At what uniaxial strain along z does the shortest interatomic distance of Si (diamond) come to 2.328 Å, within 0.001 Å? Calculations with LDA in the unnamed code answer this. The available settings are limited to -2, -1.5, 0 and +1.5 %.

At 0 %, the first calculation yields 2.339 Å.

Our current value is too high, and stretching a crystal usually moves its atoms apart. The search therefore moves to −1.5 %, which gives 2.328 Å. This is close enough to the target, and no further runs are needed.